The target is a mean nearest-neighbour distance of 2.4551 Å ± 0.0009 Å for Pd2SiGe (Pmn2_1). The biaxial strain in the (001) plane is varied and each setting is evaluated with LDA in VASP 6.6.1. Calculations are available only at the following settings: -0.75, 0, +0.75 and +1.5 %.

Starting at 0 %, the calculation returns 2.4478 Å. The current value is too low. Since stretching a crystal usually moves its atoms apart, the next run uses +1.5 % and gives 2.4571 Å. The target lies between the results at 0 % and +1.5 %. So the next run is at +0.75 %, between them. It gives 2.4526 Å. No setting meets the tolerance. The target of 2.4551 Å lies between the results for +0.75 % and +1.5 %, which are neighbouring settings, but neither result is close enough. The closest is +1.5 %, at 2.4571 Å. Linear interpolation between the two places the target at about +1.17 %.